# Search among crystals that contain zinc for a wanted isotopically pure lattice thermal conductivity at 300 K

This search went through 8 crystals that contain zinc to find one with an isotopically pure lattice thermal conductivity at 300 K of 16.20 W/(m K), within 1.00 W/(m K), with the isotopically pure lattice thermal conductivity at 300 K obtained for each candidate in turn from PET-MAD-S 1.6+D3(BJ) calculations in UPET.

The table below gives the Debye temperature for each candidate, taken from calculations made earlier.

```
candidate	structure	elastic Debye temperature (K)
ZnCd4Te3Se2	R3m	174.53
Zn2Cd3Te5	R3m	177.74
Zn2CdHgSe4	R3m	202.04
MgZnSe2	P3m1	258.58
ZnTe	wurtzite	224.96
Zn2CdHgS4	R3m	230.96
Li2Zn2AsP	P-4m2	456.00
ZnO	zinc blende	381.35
```

For crystals that contain zinc, earlier results had shown that the Debye temperature and the isotopically pure lattice thermal conductivity at 300 K mostly rose together, with a higher Debye temperature giving a higher isotopically pure lattice thermal conductivity at 300 K. We relied on this when choosing.

1. The first candidate was ZnO, whose isotopically pure lattice thermal conductivity at 300 K came out at 73.34 W/(m K).
2. Since the value was too high, the next candidate had a lower Debye temperature. This was ZnCd4Te3Se2, with a Debye temperature of 174.53 K, and it gave 3.22 W/(m K).
3. A linear estimate based on the last two results gave a Debye temperature of about 212.81 K. Zn2CdHgSe4, with 202.04 K, came nearest of the candidates left and gave 1.08 W/(m K).
4. With Zn2CdHgSe4, the result moved away from the target although the rule of thumb suggested otherwise, so the Debye temperature was not the only factor at work. The search continued. Since the value was too low, the next candidate had a higher Debye temperature. This was MgZnSe2, with a Debye temperature of 258.58 K, and it gave 16.81 W/(m K).

This crystal met the requirement, and no further candidates were checked.